### Adjusting biaxial strain in the (0001) plane to reach a target maximum atomic spin moment in VMoSe2S2 (P3m1)

We want the biaxial strain in the (0001) plane at which VMoSe2S2 (P3m1) has a maximum atomic spin moment of 0.656 μB, to within 0.006 μB. The runs below use PBE+D3(BJ) in VASP 6.6.1. For this question, the choice is limited to -3, -1.5, 0, +1.5 and +3 %, since those are the only settings at which runs are possible.

A first calculation at 0 % returns 0.738 μB. The value is above the target. With only one point we cannot tell the direction, so we try +3 %, which gives 0.765 μB. The last change took us further from the target. Running instead at -1.5 %, on the opposite side, gives 0.707 μB. The last change helped but fell short. Pushing on to -3 % yields 0.652 μB. That result is close enough to the target, and the search ends.